Which of 11 films that contain tellurium has an ionisation energy of 7.11 eV, within 0.03 eV? The ionisation energy is calculated for one candidate at a time with r2SCAN in VASP 6.6.1.

For each candidate, the mean nearest-neighbour distance from earlier calculations is given in the table below.

| candidate | crystal structure | film | mean nearest-neighbour distance (Å) |
|---|---|---|---|
| Ge4SnTe4Se(11-20) | R3m | 4.2 Å | 2.732 |
| MgTe2(110) | Pa-3 | 9.9 Å | 2.810 |
| SrGeTeO6(11-20) | P312 | 10.2 Å | 1.927 |
| Zn5Te4Se(010) | Cm | 8.5 Å | 2.527 |
| SnPbTeSe(11-20) | R3m | 4.4 Å | 2.827 |
| Zn5HgTe6(010) | Cm | 19.5 Å | 2.640 |
| Mg3ZnCd2Te6(010) | Cm | 20.4 Å | 2.729 |
| HgCdTe2(11-20) | P3m1 | 11.5 Å | 2.798 |
| Hg3Te2Se(100) | I-4m2 | 9.0 Å | 2.701 |
| CdPbTeS(11-20) | R3m | 6.3 Å | 2.681 |
| CdAg2SiTe4(100) | I-42m | 9.4 Å | 2.605 |

In films that contain tellurium, as earlier results show, those with a larger mean nearest-neighbour distance mostly have a lower ionisation energy. The search is directed accordingly. For MgTe2(110), the first candidate, the ionisation energy comes out as 5.18 eV. This is too low, so a crystal with a smaller mean nearest-neighbour distance comes next: SrGeTeO6(11-20), whose mean nearest-neighbour distance is 1.927 Å. It gives 7.10 eV. SrGeTeO6(11-20) meets the target with 7.10 eV, after two runs.